This section asks which pressure gives Bi2SO2 (Pnnm) a refractive index of 3.125, within 0.002. Each run is an r2SCAN calculation in the unnamed code. Runs are only possible at the following settings: 0, 4, 8, 12 and 16 GPa.

The search begins at 0 GPa, with a result of 3.033. Next came 8 GPa, which gave 3.122. It was chosen because the first run, made at the outermost setting, had produced a value that was too low, leaving only the settings on one side. The last step went the right way but not far enough, so we continue to 12 GPa. It gives 3.130. Settings 8 GPa and 12 GPa are neighbours, and the target of 3.125 lies between their results. Both are outside the tolerance, so the search ends here without success. Of the two, 8 GPa is closer, at 3.122. Joining the two results with a straight line suggests the target would be reached at about 9.5 GPa.